The task is to find the share of Ga replaced by Gd that brings the mean nearest-neighbour distance of Ga2O3 (R-3c) to 1.931 Å, within 0.020 Å. Each run is a calculation with r2SCANh in the unnamed code. Only the settings 0, 25, 50, 75 and 100 % are available for the calculations.

Step 1: run at 25 %. The value is 1.963 Å. The value exceeds the target. We do not yet know the direction of change, so a second run is made at 75 %. The result is 2.094 Å. We moved away from the target. The next setting, 0 %, lies on the other side. There we get 1.919 Å. This lies within the tolerance, so we are done. The exact target of 1.931 Å would correspond, by interpolation, to about 6.8 %.